Finding the biaxial strain in the (0001) plane that gives BN (P-6m2) a set volume per atom

At which biaxial strain in the (0001) plane would the volume per atom of BN (P-6m2) come to 9.07 Å³, within 0.03 Å³? We answered this with LDA runs in CP2K 2026.2. The search was limited to the settings for which runs were possible, namely -1, 0, +1 and +2 %.

A first run at 0 % gave 8.72 Å³. The value was too low. Since stretching a crystal usually gives it more volume, the next run used +1 %, which gave 8.89 Å³. Following a straight line through the previous two runs to about +2.1 %, we ran at the nearest setting, +2 %, and obtained 9.07 Å³. This was within the tolerance, and the search ended after three runs.